At which pressure does the lattice parameter a of HfTi2NbSi4 (Pmmm) reach 3.584 Å? We allow a tolerance of 0.003 Å and find the answer with PBEsol calculations in VASP. We cannot choose any setting we like here. The only ones we can run are 0, 2.5, 5 and 7.5 GPa.

The search starts at 7.5 GPa, where the result is 3.569 Å.

The value so far is too low. We know that pressure usually shortens the lattice parameters, so the next setting should lie on the side this points to. We try 2.5 GPa, which gives 3.603 Å.

A straight line through the last two runs reaches the target at about 5.3 GPa. The nearest setting available is 5 GPa, and it gives 3.586 Å.

This is within the tolerance, so we stop. In total the search needed three runs.